Which of 10 crystals of space group P6_3mc that contain tellurium has a maximum zone-centre phonon frequency without LO shift of 135 cm⁻¹, within 7 cm⁻¹? The maximum zone-centre phonon frequency without LO shift is calculated with PBEsol in VASP, one candidate at a time. The volume per atom of each candidate, known from earlier calculations, is listed below.

```json
[
  {"candidate": "CuTeCN", "volume per atom (Å³)": 22.823},
  {"candidate": "Cd2TeS", "volume per atom (Å³)": 29.298},
  {"candidate": "Zn2CdTe3", "volume per atom (Å³)": 29.965},
  {"candidate": "MgHgTe2", "volume per atom (Å³)": 33.989},
  {"candidate": "MgTe", "volume per atom (Å³)": 33.405},
  {"candidate": "Hg2TeS", "volume per atom (Å³)": 29.951},
  {"candidate": "HgTe", "volume per atom (Å³)": 34.637},
  {"candidate": "MgZnCdTe3", "volume per atom (Å³)": 31.826},
  {"candidate": "Mg2TeS", "volume per atom (Å³)": 27.480},
  {"candidate": "Zn2TeS", "volume per atom (Å³)": 23.468}
]
```

The choice is guided by earlier results for crystals of space group P6_3mc that contain tellurium, in which a larger volume per atom mostly coincides with a lower maximum zone-centre phonon frequency without LO shift.

The first candidate is MgTe, with a maximum zone-centre phonon frequency without LO shift of 276 cm⁻¹.

The value is too high, so we turn to HgTe, whose volume per atom is larger at 34.637 Å³. Its result is 136 cm⁻¹.

HgTe meets the target with 136 cm⁻¹, after two runs.